# The shear modulus of crystals that contain boron: a search for a target value

The task is to find, among 11 crystals that contain boron, one whose shear modulus equals 49.73 GPa within 4.00 GPa. Calculations with SevenNet-l3i5 in SevenNet 0.13.0 are done one candidate at a time. The table below gives the volume per atom of each candidate, taken from earlier calculations.

| candidate | structure | volume per atom (Å³) |
|---|---|---|
| Al3BP4 | P-43m | 17.7 |
| Hf2AlB2 | Cmmm | 13.3 |
| MnCoB2 | Pmn2_1 | 8.0 |
| KBe2BCl2O3 | R32 | 16.9 |
| AlB2N3 | Imm2 | 7.4 |
| B3AsO6 | C2 | 11.3 |
| TaNbB2 | Amm2 | 11.5 |
| YB6 | Pm-3m | 9.9 |
| Cr8BC3 | P422 | 9.1 |
| VCoB2 | I-4m2 | 8.5 |
| Al2B2SbAs3 | Cm | 19.5 |

We draw on earlier results for crystals that contain boron. In these, a larger volume per atom usually comes with a lower shear modulus. The search is guided accordingly.

1. The starting candidate is TaNbB2. The value obtained is 143.14 GPa.
2. The value is too high. A larger volume per atom is called for, so Al2B2SbAs3 comes next (19.5 Å³). The result is 32.80 GPa.
3. On a linear estimate, the target corresponds to a volume per atom of about 18.3 Å³. The nearest remaining candidate is Al3BP4, with a volume per atom of 17.7 Å³. It yields 48.23 GPa.

With this result the target is met. The search ends here.